This entry documents a search for the biaxial strain in the (0001) plane at which Al2O3 (R-3c) attains a mean nearest-neighbour distance of 1.883 Å (tolerance 0.003 Å), using PBE+D3(BJ) in SIESTA 5.4.2. The search is restricted to the computed settings, namely -3, -1.5, 0, +1.5 and +3 %.

A first calculation at +3 % gives 1.901 Å.

As stretching a crystal usually moves its atoms apart, and the value obtained so far was too high, the search continued with +1.5 %. The result was 1.883 Å.

The result is close enough to 1.883 Å, so no further runs are needed. The search took two runs.